Here the goal is a density of 5.737 g/cm³ for Ba4BiSb (I4mm), within 0.010 g/cm³, and the setting to vary is biaxial strain in the (001) plane. All runs use r2SCAN in VASP. Keep in mind that calculations could only be done for -3, -2, -1 and 0 %.

The first run, at 0 %, gives 5.479 g/cm³. So far the result is too low, and stretching a crystal usually lowers its density. That points to -1 %, and running it gave 5.564 g/cm³. Linearly, the last two runs point to about -3.0 %. I used -3 %, the nearest setting, and got 5.741 g/cm³. Close enough: the result is within tolerance, and three runs were needed in total.